Goal: find the biaxial strain in the (110) plane at which K2HF (P4/mmm) has a mean nearest-neighbour distance of 2.714 Å within 0.001 Å, using r2SCAN calculations in the unnamed plane-wave code. At settings other than 0, +1, +2 and +3 %, no runs can be done.

Starting at 0 % yields 2.718 Å. With the first run at a limit of the range and its value too high, the remaining choices all lie on one side. The run at +2 % yields 2.704 Å. Drawing a straight line through the last two points puts the target near +0.6 %, so +1 % comes next and gives 2.713 Å. The target of 2.714 Å is met within the tolerance, and the search is complete after three runs.